The effective hole mass of KTiCuN2 (P-4m2) was to be brought to 1.48 mₑ, within 0.02 mₑ, by choice of the biaxial strain in the (001) plane. The runs used PBEsol in VASP 6.6.1. The set of settings was fixed in advance at -0.5, 0, +0.5 and +1 %, so runs could be made at these values only.

The first run, at 0 %, gave 1.51 mₑ. The value was too high. With only one run, the direction was unknown, so a second run followed at +1 %, giving 1.39 mₑ. The target lay between the results at 0 % and +1 %, so the next run was made at +0.5 %, between the two. It gave 1.43 mₑ. Neither 0 % nor +0.5 %, adjacent among the available settings, gave a result within the tolerance, although 1.48 mₑ lay between their results. Interpolating linearly between the two suggested about +0.19 %. The better result came from 0 %, with 1.51 mₑ.